Using r2SCAN in the unnamed plane-wave code, we search for the volume per atom that gives TiTe2 (fluorite) a pressure of 1.2 GPa, within 0.4 GPa. The settings available for the runs were 26.327, 27.149, 27.206 and 28.77 Å³, and no others.

The search begins at 27.206 Å³, with a result of −0.1 GPa. The value so far is too low. Since a smaller volume means a higher pressure, the next setting should lie on the side that corrects this, so we try 26.327 Å³, which gives 1.9 GPa. The target lies between the results at 26.327 Å³ and 27.206 Å³, so we try 27.149 Å³, which lies between them. It gives 0.0 GPa. The settings 26.327 Å³ and 27.149 Å³ are neighbours, and the target of 1.2 GPa lies between their results, yet neither result falls within the tolerance. The closer of the two is 26.327 Å³, with 1.9 GPa. A straight line between the two results reaches 1.2 GPa at about 26.630 Å³.